Aim: find which of 13 crystals that contain zinc reaches a band gap of 2.9 eV, give or take 0.1 eV. Method PBEsol, program GPAW 26.7.0, one crystal at a time. Before these calculations I had relaxed all crystal structures with PBE. The mean atomic mass of each candidate, known before the search:

```
candidate	mean atomic mass (u)
Zn2Cu3 (Immm)	64.3
Mn2ZnAu (P4/mmm)	93.1
Mn2ZnCdTe4 (Pm)	99.8
CdZnS2 (P3m1)	60.5
Mg3ZnO4 (C2/m)	25.3
ZnSe (zinc blende)	72.2
Mg2ZnCdS4 (I-42m)	44.3
Zn4GaCdOs2 (R-3m)	103.0
Zn2SnAsP (P4mm)	71.1
MgZn4GaOs2 (R-3m)	92.0
ZnSiO3 (C2/m)	28.3
Zn4Te2SeS (P3m1)	78.5
ScZn2Al3O8 (Cm)	27.5
```

Among crystals that contain zinc, a higher mean atomic mass has mostly gone with a smaller band gap in earlier results, so I let the mean atomic mass guide my choice.

Run 1 is Zn4GaCdOs2, giving 0.0 eV. Below target, so I go to ZnSiO3, with a lower mean atomic mass of 28.3 u, and get 2.6 eV. Too low. I switch to a lower mean atomic mass, choosing Mg3ZnO4 at 25.3 u: 3.0 eV. This is the crystal sought. Search finished after three runs.